Tuning the density of InAgO2 (R-3m) by strain along [1-100] under uniaxial stress

Which strain along [1-100] under uniaxial stress gives InAgO2 (R-3m) a density of 7.235 g/cm³, to within 0.008 g/cm³? Calculations with r2SCAN in the unnamed code are used to find out. Consider only -2.4, -1.2, 0, +1.2 and +2.4 %, since runs at any other setting are not possible here.

The run at +2.4 % returns 7.082 g/cm³. The current result is too low. It is known that stretching a crystal usually lowers its density. The search therefore moves to +1.2 %, which gives 7.125 g/cm³. A straight line through the last two runs reaches the target at about -1.9 %. The nearest available setting is -2.4 %, which gives 7.250 g/cm³. The results at -2.4 % and +1.2 % bracket the target. A run at 0 % follows and gives 7.167 g/cm³. Between -2.4 % and 0 % the value passes the target, so the next setting is -1.2 %. The result is 7.209 g/cm³. The target 7.235 g/cm³ is bracketed by the adjacent settings -2.4 % and -1.2 %, but no setting gives a result within the tolerance. Of the two, -2.4 % is closer, at 7.250 g/cm³. A linear estimate places the target at about -2.0 %.